### A target electron affinity in sheets that contain sulfur

Out of 10 sheets that contain sulfur, we want the one with an electron affinity of 4.2 eV, give or take 0.1 eV. Each candidate gets its own r2SCAN run in the unnamed code. We didn't relax the structures in this step. They'd been relaxed with PBE+D3(BJ) before.

Each candidate has a known band gap from earlier calculations. They are listed below.

\begin{tabular}{lrr}
\hline
candidate & form & band gap (eV) \\
\hline
MgTiP2S6 & single layer & 0.4 \\
GeSeS & single layer & 0.2 \\
SnS2 & 2 layers & 1.8 \\
Sb2TeSeS & 3 layers & 0.7 \\
NiPS3 & single layer & 0.8 \\
TiSnS4 & single layer & 0.3 \\
MnS2 & parallel, S over S & 0.2 \\
Hf2Se3S & 2 layers & 0.8 \\
In2SeS & 2 layers & 1.6 \\
WMoS4 & 2 layers & 1.4 \\
\hline
\end{tabular}

Earlier results on sheets that contain sulfur tell us something. Band gaps and electron affinities mostly move in opposite directions there. A larger band gap points to a smaller electron affinity. That guides the search. Start with NiPS3. It comes out at 4.8 eV. Above target. Next is WMoS4, whose band gap is larger, at 1.4 eV. We get 4.2 eV. That is close enough to 4.2 eV. We are done after two runs.